Which of 10 crystals of space group I-4 has a heat capacity at 300 K of 20.10 J/(K·mol of atoms), within 0.20 J/(K·mol of atoms)? I calculate the heat capacity at 300 K candidate by candidate with PET-OMAD-S in UPET.

Known values of the mean nearest-neighbour distance, from earlier calculations, for each candidate:

<table>
<tr><th>candidate</th><th>mean nearest-neighbour distance (Å)</th></tr>
<tr><td>In2CuAgTe4</td><td>2.650</td></tr>
<tr><td>BaW2PbO8</td><td>1.938</td></tr>
<tr><td>Ga2HgSe4</td><td>2.457</td></tr>
<tr><td>ZnGa2Te4</td><td>2.636</td></tr>
<tr><td>BaMo2PbO8</td><td>1.925</td></tr>
<tr><td>ZnGa2Se4</td><td>2.427</td></tr>
<tr><td>ZnAl2Se4</td><td>2.413</td></tr>
<tr><td>AlGaCdS4</td><td>2.304</td></tr>
<tr><td>ZnIn2Se4</td><td>2.502</td></tr>
<tr><td>CdSO4</td><td>1.603</td></tr>
</table>

For crystals of space group I-4, earlier results show the mean nearest-neighbour distance and the heat capacity at 300 K mostly rising together: a larger mean nearest-neighbour distance, a higher heat capacity at 300 K. I choose the candidates with this in mind.

1. The first candidate is ZnAl2Se4, which gives 22.96 J/(K·mol of atoms).
2. Since the result exceeds the target, I choose BaW2PbO8, with a smaller mean nearest-neighbour distance of 1.938 Å. It yields 20.04 J/(K·mol of atoms).

This crystal is the one I was looking for, so the search ends here.